This search finds the biaxial strain in the (111) plane for which the density of BN (zinc blende) equals 3.434 g/cm³ within 0.006 g/cm³. Calculations: PW91, GPAW. We can only run the calculations at -1, -0.5, 0, +0.5 and +1 %.

We start at +1 %. The result is 3.406 g/cm³. The current value is too low, and stretching a crystal usually lowers its density. We therefore try 0 % and get 3.469 g/cm³. From the last two runs, a straight line hits the target at roughly +0.56 %. At +0.5 %, the closest setting, the result is 3.437 g/cm³. That is close enough to 3.434 g/cm³. The search stops after three runs.